### A search of crystals of four elements for a prescribed transverse speed of sound

Calculations with PET-OMat-S in UPET 0.3.1 are made, one candidate after another, to find which of 9 crystals of four elements reaches a transverse speed of sound of 2.21 km/s within 0.10 km/s.

Earlier calculations provide the mean nearest-neighbour distance for every candidate. These values are given in the following table.

| candidate | structure | mean nearest-neighbour distance (Å) |
|---|---|---|
| In2CoAuSn6 | C2 | 2.72 |
| Sn2PbSe2S | P-3m1 | 3.00 |
| In4Sb2AsP | P-42m | 2.70 |
| ZnPb2Te2Se | I4/mmm | 2.72 |
| YAlInN3 | P3m1 | 2.25 |
| FeNi2TeO6 | R3 | 2.00 |
| TaNbMo2C2 | P3m1 | 2.15 |
| Nb2CrMoN2 | P4mm | 2.12 |
| B4Sb2AsP | Pm | 2.07 |

Within crystals of four elements, earlier calculations show that a lower transverse speed of sound mostly accompanies a larger mean nearest-neighbour distance. Candidates are chosen with this in mind.

Nb2CrMoN2 is calculated first and gives 4.04 km/s. This is too high, so a crystal with a larger mean nearest-neighbour distance is taken next: In2CoAuSn6, whose mean nearest-neighbour distance is 2.72 Å. It gives 1.59 km/s. The value lies below the target. The search therefore turns to YAlInN3, whose mean nearest-neighbour distance of 2.25 Å is smaller, and obtains 3.60 km/s. Being too high, this result points to a crystal with a larger mean nearest-neighbour distance. The choice falls on In4Sb2AsP (2.70 Å), which yields 2.05 km/s. The search is concluded with a negative result. According to the results so far and the rule applied, the mean nearest-neighbour distance of the sought crystal ought to lie in the interval from 2.25 Å to 2.70 Å. Every untried candidate lies outside it. The closest value recorded is 2.05 km/s, for In4Sb2AsP.